The question is which of 13 crystals of space group P-3m1 that contain silicon has a density of 4.91 g/cm³, within 0.20 g/cm³. The density is calculated with MACE-MPA-0 in MACE 0.3.16, one candidate at a time. For each candidate, the mean atomic mass is already known. It is given below.

```
candidate,mean atomic mass (u)
SiCO4,17.3
CaSi2Ge2,48.3
Ta2Co3Si4,72.3
Si5C,25.4
V2Co3Si4,43.4
YNbBe2Si2,42.7
Ni3PdSi2,56.4
Co2IrSi6,53.2
Ca2SiO4,24.6
Ti4In2SiO,58.1
NiSi2,38.3
Fe2Si,46.6
AlCo2Si2,40.2
```

For crystals of space group P-3m1 that contain silicon, earlier results link the mean atomic mass to the density. A higher mean atomic mass mostly means a higher density. Candidates are chosen accordingly.

The first candidate is V2Co3Si4. Its density comes out as 5.37 g/cm³. Since the value is too high, AlCo2Si2 follows. Its mean atomic mass of 40.2 u is lower. The calculation gives 5.38 g/cm³. The step to AlCo2Si2 went the wrong way. The mean atomic mass is therefore not the only factor. Since the value is too high, NiSi2 follows. Its mean atomic mass of 38.3 u is lower. The calculation gives 4.97 g/cm³. This crystal matches the target of 4.91 g/cm³. The search is complete after three runs.